We look among 14 crystals that contain phosphorus for one with a density of 4.431 g/cm³, within 0.200 g/cm³. Each candidate is calculated separately with rev-vdW-DF2 in CP2K.

The mean atomic mass is already known for every candidate and is listed below.

```
candidate	structure	mean atomic mass (u)
ZnCdAsPS6	P1	48
Al3SbAsP	Imm2	51
AlBPN	P3m1	21
Al2Ga2PN3	Pmm2	33
LiZnPSe4	I-4	60
NbAsP	Cm	66
Ag2PbPI	P3m1	116
SrPbPI	Pmm2	113
CdGeP2	I-42d	62
K2CuPCl6	Fm-3m	39
TiRuP	P-62m	60
AlBP2	P-62m	25
Ga2AsP	Pmn2_1	61
TaCr2WP4	Amm2	74
```

In earlier work on crystals that contain phosphorus, crystals with a higher mean atomic mass mostly had a higher density. We rely on this trend, within crystals that contain phosphorus, to pick the next candidate. For Ag2PbPI, the first crystal we calculate, the density is 7.031 g/cm³. The value exceeds the target. Next is TaCr2WP4, with a lower mean atomic mass, namely 74 u. The calculation gives 8.919 g/cm³. The value for TaCr2WP4 departs from the target, contrary to the guide. The mean atomic mass is evidently not the only thing that matters, so we keep searching. With the value above the target, AlBPN is tried next for its lower mean atomic mass of 21 u. The result is 2.772 g/cm³. Fitting a straight line to the last two results points to a mean atomic mass of about 35 u. The nearest candidate left is Al2Ga2PN3 with 33 u, and we find 4.208 g/cm³. The linear estimate through the last two points is a mean atomic mass of about 35 u. We calculate K2CuPCl6, whose mean atomic mass of 39 u is closest, and get 2.709 g/cm³. The result for K2CuPCl6 moved away from the target, against the rule of thumb. So the mean atomic mass is not all that counts, and we continue the search. With the value too low, the next choice is CdGeP2, which has a higher mean atomic mass of 62 u and gives 4.412 g/cm³. We have found the crystal we were looking for, after six runs.